I have 8 crystals of the Cu3Au type that contain rhodium to choose from and want one with a shear modulus of 80 GPa, within 4 GPa. The shear modulus is calculated with r2SCAN in the unnamed plane-wave code, candidate by candidate. From earlier calculations I already know the formation energy of each candidate:

| candidate | formation energy (eV/atom) |
|---|---|
| Rh3Ru | 0.04 |
| VRh3 | -0.42 |
| Rh3Mo | -0.20 |
| NbRh3 | -0.58 |
| RhRu3 | 0.08 |
| TaRh3 | -0.65 |
| ThRh3 | -0.74 |
| Al3Rh | -0.55 |

Among crystals of the Cu3Au type that contain rhodium, a higher formation energy mostly goes with a higher shear modulus, as earlier results show. This tells me which candidate to try.

First I calculate Rh3Mo, which gives 160 GPa. Since the value is too high, I choose a crystal with a lower formation energy, namely TaRh3 at -0.65 eV/atom. Its result is 164 GPa. The rule of thumb fails for TaRh3: its result lies further from the target. So the formation energy is only part of the picture, and I keep searching. To bring the value down, I go to a crystal with a lower formation energy: ThRh3 (-0.74 eV/atom). It gives 79 GPa. This candidate is the one I wanted, found after three runs.